Our task is to find, among 12 crystals that contain iron, a crystal with a mean nearest-neighbour distance of 2.594 Å, within 0.020 Å. Each candidate gets its own PBEsol calculation in VASP 6.6.1.

The mean atomic mass is known for each crystal, and we list it below:

| candidate | structure | mean atomic mass (u) |
|---|---|---|
| Fe2CoRh | Cmmm | 68 |
| Fe2Ni2AsP | R-3m | 56 |
| NaFeS2O8 | C2/m | 23 |
| FeNi | Imma | 57 |
| LaFeO3 | Pnma | 49 |
| YFeO3 | R-3c | 39 |
| FeNiPt | P3m1 | 103 |
| Fe4Ni3Pt | I4/mmm | 74 |
| Fe2CoNi | Pmma | 57 |
| TiFePbBiO6 | Imm2 | 62 |
| TiFeSb2O6 | Pmm2 | 44 |
| FeCu2MoSb2 | P4mm | 87 |

Here the mean atomic mass helps us. For crystals that contain iron, earlier results show that a higher mean atomic mass mostly means a larger mean nearest-neighbour distance, so we pick candidates accordingly.

The first candidate is FeNi, which gives 2.474 Å. The result is below the target, so we go for a higher mean atomic mass. With Fe2CoRh, at 68 u, we get 2.467 Å. For Fe2CoRh, the value drifts away from the target, which tells us mean atomic mass is not the only thing that counts. We carry on with the search. Since we're below the target, we try FeCu2MoSb2, with its higher mean atomic mass of 87 u. It gives 2.594 Å. So this is the crystal we are looking for, and we stop after three runs.